For Hf3TiO8 (P-4m2), we vary the pressure and calculate the change in volume per atom with PET-OMat-S in UPET until it meets −7.67 %, within 0.30 %. Only the settings 4, 8, 12 and 16 GPa are available for runs.

We start at 12 GPa and obtain −5.93 %. To find the direction after a result above the target, we run at 4 GPa and obtain −2.28 %. A straight line through the two latest results meets the target near 15.8 GPa, so the next run uses 16 GPa and returns −7.48 %. The result matches the target of −7.67 % within the tolerance, and the search stops after three runs.

The runs described above appear below in the order in which they were carried out.

```
pressure (GPa)	change in volume (%)
12	-5.93
4	-2.28
16	-7.48
```